## Screening crystals of space group P6_3/mmc that contain boron for a chosen density

This search covers 8 crystals of space group P6_3/mmc that contain boron. The target is a density of 7.0 g/cm³, within 0.3 g/cm³, and each candidate gets its own r2SCAN+rVV10 run in the unnamed code. The table lists the known mean atomic mass of every candidate.

| candidate | mean atomic mass (u) |
|---|---|
| Ba3BPO3 | 62.72 |
| CrB2 | 24.54 |
| MoB2 | 39.19 |
| TaB2 | 67.52 |
| VB2 | 24.19 |
| WB2 | 68.49 |
| BN | 12.41 |
| Pb3BPO3 | 88.92 |

Earlier results for crystals of space group P6_3/mmc that contain boron show that a higher mean atomic mass mostly goes with a higher density. This guides the choice.

We start with BN, which gives 2.3 g/cm³. That falls short. A higher mean atomic mass should help, so we take MoB2 with 39.19 u. It yields 7.2 g/cm³. This crystal fits, and the search is done after two runs.